## Looking among films that contain aluminium for a set band gap

The search covers 12 films that contain aluminium, looking for a band gap of 4.51 eV give or take 0.09 eV. Each candidate is calculated in turn, with PBE in GPAW.

Earlier calculations give the mean nearest-neighbour distance of each candidate, as listed below.

| candidate | crystal structure | film | mean nearest-neighbour distance (Å) |
|---|---|---|---|
| Li9Al4(100) | P-1 | 8.7 Å | 2.687 |
| GaAlAs2(110) | P4/mmm | 5.4 Å | 2.566 |
| SrAl4(100) | I4/mmm | 6.7 Å | 2.830 |
| NbAlO4(010) | Cmmm | 13.2 Å | 1.916 |
| Al2PN(11-20) | R3m | 8.7 Å | 1.997 |
| AlInBAs3(11-20) | P3m1 | 7.9 Å | 2.305 |
| LiAlS2(11-20) | R3m | 9.5 Å | 2.235 |
| AlAu(010) | P2_1/m | 8.7 Å | 2.573 |
| AlInSbP(11-20) | R3m | 6.5 Å | 2.487 |
| Al3Co2Ag2(010) | Cm | 5.7 Å | 2.446 |
| AlPO4(001) | P2_1 | 13.5 Å | 1.584 |
| YAlN2(11-20) | R3m | 3.4 Å | 1.900 |

For films that contain aluminium, earlier results link a larger mean nearest-neighbour distance with a smaller band gap in most cases. That trend steers the choice of candidate.

YAlN2(11-20) is calculated first and gives 1.28 eV. Below the target, so the search moves to a smaller mean nearest-neighbour distance. AlPO4(001), with 1.584 Å, gives 4.53 eV. Having found the crystal that meets the target, the search stops after two runs.